Screening crystals of space group R-3c for a chosen volume per atom

In this exercise, the volume per atom of 14 crystals of space group R-3c is calculated candidate by candidate with PBEsol in GPAW, until one is found at 22.9 Å³ within 0.5 Å³.

The mean atomic mass of each candidate is already known and is listed below.

| candidate | mean atomic mass (u) |
|---|---|
| Fe2S3 | 42 |
| InWAs3 | 105 |
| YCoO3 | 39 |
| ZnSiO3 | 28 |
| NbAl5 | 38 |
| CeCoO3 | 49 |
| LuBO3 | 47 |
| YAlS3 | 42 |
| FeCO3 | 23 |
| CdSe3C | 72 |
| YAlO3 | 33 |
| ZnHgF3 | 65 |
| Al5Cu | 33 |
| NaSe3N | 55 |

Since earlier results for crystals of space group R-3c show that a higher mean atomic mass mostly accompanies a larger volume per atom, we let the mean atomic mass guide the choice.

We begin with CeCoO3, for which the calculation gives 10.6 Å³. The value lies below the target, which points to a crystal with a higher mean atomic mass. For CdSe3C, with 72 u, the result is 22.7 Å³. The result matches the target of 22.9 Å³ within the tolerance, so this is the crystal we were looking for.